Question: which of 10 crystals that contain indium has a band gap of 0.74 eV, within 0.09 eV? The band gap is calculated with HSEsol in the unnamed code, one candidate at a time. Relaxation of the structures was done first, with PBEsol. For all candidates, the mean atomic mass is already available:

| candidate | mean atomic mass (u) |
|---|---|
| ScGa2InN4 (P3m1) | 44 |
| Al2InBi2As (Cm) | 110 |
| InAgO2 (R-3m) | 64 |
| AlInO3 (R-3c) | 38 |
| InAgTeO (P3m1) | 92 |
| In2Au3Sb5 (R3m) | 143 |
| InSb (Pa-3) | 118 |
| InN (wurtzite) | 64 |
| AlGaInP3 (P3m1) | 51 |
| In2AsP (R3m) | 84 |

In earlier results for crystals that contain indium, mean atomic masses and band gaps mostly move in opposite directions. A higher mean atomic mass thus suggests a smaller band gap.

The search starts with AlInO3, which gives 3.65 eV.

Too high, so next a crystal with a higher mean atomic mass: InSb, at 118 u. It gives 0.00 eV.

A straight line through the last two results puts the target at a mean atomic mass of about 102 u. Of those left, Al2InBi2As (110 u) is nearest and gives 0.00 eV.

Too low, so next a crystal with a lower mean atomic mass: In2AsP, at 84 u. It gives 0.72 eV.

With this result the target 0.74 eV is met, and this crystal is the answer.